# Target Fermi velocity: candidates from crystals that contain iron

Which of these 10 crystals that contain iron comes to a Fermi velocity of 3.383 ×10⁵ m/s within 0.050 ×10⁵ m/s? Candidates are taken one at a time, with PBE calculations in FLEUR. The crystal structures had been relaxed beforehand with LDA. The mean atomic mass of every candidate is already known and is listed below.

| candidate | structure | mean atomic mass (u) |
|---|---|---|
| MnFe3 | Cmmm | 55.6 |
| FeW3 | R-3m | 151.8 |
| MnFe | CsCl type | 55.4 |
| LiFeS2 | P-3m1 | 31.7 |
| FeNi3 | Cu3Au type | 58.0 |
| FePt | CsCl type | 125.5 |
| Mn2FeCo | Pmmm | 56.2 |
| MnFe3 | P-6m2 | 55.6 |
| MnFe3 | C2/m | 55.6 |
| FeNi | CsCl type | 57.3 |

Earlier results for crystals that contain iron show that those with a higher mean atomic mass mostly have a higher Fermi velocity, which guides the choice here.

Starting with MnFe3 (C2/m): 2.923 ×10⁵ m/s.

Too low. Moving to a higher mean atomic mass, we try FeNi (57.3 u), which gives 2.669 ×10⁵ m/s.

FeNi does not follow the rule of thumb: its result is further from the target. Mean atomic mass alone is not enough to guide the choice, and we go on. Since that is too low, FeNi3 is run next for its higher mean atomic mass (58.0 u). It gives 3.025 ×10⁵ m/s.

That is too low, so a crystal with a higher mean atomic mass is next: FePt, whose mean atomic mass is 125.5 u. It gives 3.389 ×10⁵ m/s.

That matches the target of 3.383 ×10⁵ m/s. Search closed after four runs.